Searching films with (10-10) faces for a given density of states near the Fermi level

The task: find, among 12 films with (10-10) faces, a crystal whose density of states near the Fermi level is 0.332 states/eV per atom within 0.040 states/eV per atom. We run LDA in the unnamed code, one candidate at a time. Earlier calculations provide the mean nearest-neighbour distance for every candidate, listed in the following table.

| candidate | crystal structure | film | mean nearest-neighbour distance (Å) |
|---|---|---|---|
| Ti(10-10) | – | 13 Å, Ti at the surface | 2.63 |
| Ti4Nb(10-10) | – | 13 Å, Nb at the surface | 2.66 |
| GeSn(10-10) | NiAs type | 10.1 Å | 2.77 |
| Nb2CN(10-10) | R-3m | 4.5 Å | 2.02 |
| TaGeC2(10-10) | P6_3mc | 8.4 Å | 1.96 |
| Cd3NiO4(10-10) | – | 12 Å, Ni at the surface | 2.02 |
| NbSiC2(10-10) | P6_3mc | 8.2 Å | 1.89 |
| TiS(10-10) | NiAs type | 5.5 Å | 2.37 |
| BaMg2(10-10) | P6_3/mmc | 11.2 Å | 3.25 |
| CoRe2Mo(10-10) | – | 9 Å, Mo at the surface | 2.58 |
| Pd2Si(10-10) | P-62m | 16.7 Å | 2.40 |
| CoRe2W(10-10) | – | 9 Å, W at the surface | 2.58 |

Among films with (10-10) faces, a larger mean nearest-neighbour distance has mostly gone with a higher density of states near the Fermi level in earlier results. That guides which candidate we try. The first candidate is Ti4Nb(10-10), and its density of states near the Fermi level comes out as 1.411 states/eV per atom. Too high, which points to a smaller mean nearest-neighbour distance. NbSiC2(10-10), at 1.89 Å, gives 0.298 states/eV per atom. That is close enough to 0.332 states/eV per atom. This crystal is the answer, and the search took two runs.